Target density: a search through crystals that contain niobium

Calculations with r2SCAN in the unnamed plane-wave code were run on 11 crystals that contain niobium, one at a time, to find one whose density reached 14.2 g/cm³ within 0.2 g/cm³.

The table gives the known mean atomic mass of every candidate.

| candidate | structure | mean atomic mass (u) |
|---|---|---|
| Nb5VNi2 | P-4m2 | 79 |
| NbSi2 | I4/mmm | 50 |
| NbRu | P4/mmm | 97 |
| Nb4W5 | P-3m1 | 143 |
| Nb2CuRu | I4/mmm | 88 |
| NbIn | R-3m | 104 |
| Ta3Nb3C4 | P3m1 | 87 |
| TaNb3 | Fm-3m | 115 |
| RbNbO3 | P4mm | 45 |
| TiNbMn2O8 | Cmmm | 32 |
| NbWSi2C4 | P3m1 | 48 |

Among crystals that contain niobium, a higher mean atomic mass had mostly gone with a higher density in earlier results. The search was steered by this. Started with Nb2CuRu, which gave 9.6 g/cm³. Below target, so the search went to Nb4W5, whose mean atomic mass of 143 u is higher. Result: 14.3 g/cm³. Its result lay within the tolerance, so this was the crystal looked for. The search ended after two runs.